**Pressure as a control parameter for the density of GaAs (zinc blende)**

For GaAs (zinc blende), the pressure required to bring the density to 5.44 g/cm³, within 0.01 g/cm³, was established by a series of PET-OMAD-S calculations with UPET. Runs can be performed only at the settings 0, 1, 2 and 3 GPa, and no intermediate values are accessible.

At 0 GPa, a value of 5.29 g/cm³ was obtained.
The value obtained so far was too low. Since pressure raises the density, the search moved to 2 GPa, which gave 5.44 g/cm³.
This result agrees with the target within the tolerance, so that no further runs were required.